To find out which biaxial strain in the (001) plane gives BiSb (P2/c) a strain normal to the plane of 0.11 %, within 0.01 %, we carry out a series of AM05 calculations in SIESTA 5.4.2. Calculations are available only at the following settings: -1, -0.5, +0.5 and +1 %.

Starting at +0.5 %, the result is −0.06 %. The value so far is too low. Since a crystal that is stretched in a plane usually gets thinner across it, the next setting to try is −1 %, which gives 0.11 %. That is close enough to the target of 0.11 %, and the search stops.